We look for the pressure at which Ba2SrO3 (P-3m1) has a band gap of 3.90 eV. A result within 0.01 eV of this counts as a match. All runs use HSE06@PBE in GPAW. The atomic positions and cell shapes come from an earlier relaxation with PBE. It helps to know from the start that runs are possible only at 0, 1, 2, 3 and 4 GPa and at no setting in between.

To start, we run the calculation at 0 GPa. It gives 3.98 eV. With 2 GPa, the next run gives 3.90 eV. We chose this setting because the first run, made at one end of the range, gave a value that was too high, which leaves only the settings on one side. That result lies within the tolerance, and we can stop here. The search took two runs.